## Screening sheets that contain sulfur for a target energy above the bulk

Among 11 sheets that contain sulfur, I look for one with an energy above the bulk of 0.31 J/m², within 0.01 J/m², calculating one candidate at a time with r2SCAN+D3(BJ) in VASP 6.6.1.

We already have the layer spacing for every candidate from earlier calculations. They are:

```
candidate,form,layer spacing (Å)
Ga2SeS,3 layers,7.907
HfSn3S8,2 layers,5.975
ZrHfS4,2 layers,5.882
HfTaTe2S2,2 layers,6.525
SnS2,3 layers,5.960
Mo2SeS3,3 layers,6.306
ZrS2,4 layers,5.854
Cu2TeS,2 layers,5.764
Sn2Se3S,3 layers,6.181
Pt2SnSe4S2,2 layers,5.921
Ga4SeS3,3 layers,7.817
```

Among sheets that contain sulfur, a larger layer spacing mostly goes with a lower energy above the bulk, according to earlier results. That guides which candidate I try.

I start with ZrHfS4, which gives 0.35 J/m².

That is too high, so I take a crystal with a larger layer spacing next: HfSn3S8, whose layer spacing is 5.975 Å. It gives 0.31 J/m².

This meets the target 0.31 J/m² within the tolerance, and the search ends with this crystal.